## Finding a desired maximum zone-centre phonon frequency without LO shift among crystals of space group Pmmm

We search 14 crystals of space group Pmmm for a maximum zone-centre phonon frequency without LO shift of 648.8 cm⁻¹. The tolerance is 20.0 cm⁻¹. Candidates are calculated one after the other with PET-MAD-S 1.6 in UPET.

The table lists the volume per atom of each candidate, taken from earlier calculations.

| candidate | volume per atom (Å³) |
|---|---|
| K6SiTe | 56.221 |
| VWSi2 | 13.372 |
| Ta5VC6 | 10.769 |
| CsKCa2As2 | 38.343 |
| Ti2TaNbRu4 | 15.302 |
| BaLaAg10 | 22.358 |
| Ti2AlCu | 14.867 |
| TiVGe2 | 15.090 |
| HfNbSiGe | 17.252 |
| ZnAl6Pd | 15.200 |
| Zr2TiNbSi4 | 16.692 |
| Y2ScInN4 | 13.423 |
| CdSiB4 | 10.168 |
| KLiPdBr4 | 29.673 |

The choice follows a trend from earlier results for crystals of space group Pmmm: where the volume per atom is larger, the maximum zone-centre phonon frequency without LO shift is mostly lower.

1. A first calculation, for HfNbSiGe, gives 341.9 cm⁻¹.
2. Since the value is too low, we try CdSiB4. Its volume per atom of 10.168 Å³ is smaller. The result is 845.2 cm⁻¹.
3. By a straight line through the last two points, the target lies near a volume per atom of 12.932 Å³. We take VWSi2, with 13.372 Å³, and obtain 411.6 cm⁻¹.
4. A straight line gives about 11.619 Å³ for the volume per atom. Among the remaining crystals, Ta5VC6 (10.769 Å³) is nearest. The result is 638.0 cm⁻¹.

With 638.0 cm⁻¹, Ta5VC6 meets the target.